Which of the crystals that contain zinc has the maximum zone-centre phonon frequency without LO shift we want

Among 12 crystals that contain zinc, which one has a maximum zone-centre phonon frequency without LO shift of 295 cm⁻¹, within 20 cm⁻¹? We calculate the maximum zone-centre phonon frequency without LO shift one candidate at a time with CHGNet 0.3.0 in the chgnet package.

Each candidate's mean atomic mass is already available, as listed here:

```
candidate	structure	mean atomic mass (u)
MgZnTe2O8	P2	39.4
Y2ZnNiO6	R-3	39.8
ZnCdCo4O8	F-43m	38.7
ZnAlGaO4	R3m	32.3
InGaZnO4	R3m	44.8
ZnS	P6_3mc	48.7
ZnAl	Pmma	46.2
Zn3HgS4	P-4m2	65.6
ZnCdW2O8	P2	56.1
ZnFeNiO4	Imma	34.8
ZnCdSe2	P-4m2	83.9
ZnPt3	Cu3Au type	162.7
```

Among earlier results for crystals that contain zinc, those with a higher mean atomic mass mostly have a lower maximum zone-centre phonon frequency without LO shift, so that is what guides the choice here. Our first pick is ZnCdW2O8. It comes out at 827 cm⁻¹. We're above the target, so we pick ZnPt3, whose mean atomic mass of 162.7 u is higher. That gives 142 cm⁻¹. Since that is too low, ZnCdSe2, with a lower mean atomic mass of 83.9 u, is next. Result: 158 cm⁻¹. We're below the target, so we pick Zn3HgS4, whose mean atomic mass of 65.6 u is lower. That gives 289 cm⁻¹. That matches the target of 295 cm⁻¹, so this is the crystal the search was after.